Problem: at which thickness of a film with (110) faces does the mean nearest-neighbour distance of SiS2 (I-42d) reach 2.096 Å, within 0.002 Å? We answer this with calculations using PET-MAD-S 1.6 in UPET. Only the settings 7.8, 9.7, 11.7 and 13.6 Å are available for the calculations.

Start with a run at 9.7 Å. This gives 2.081 Å. The value falls short of the target. We do not yet know the direction of change, so a second run is made at 7.8 Å. The result is 2.066 Å.

The value moved away from the target. So the next run is at 11.7 Å, in the opposite direction. The result is 2.090 Å. The last step went the right way, but not far enough. We continue to 13.6 Å. This gives 2.097 Å. The tolerance is met. The search took four runs.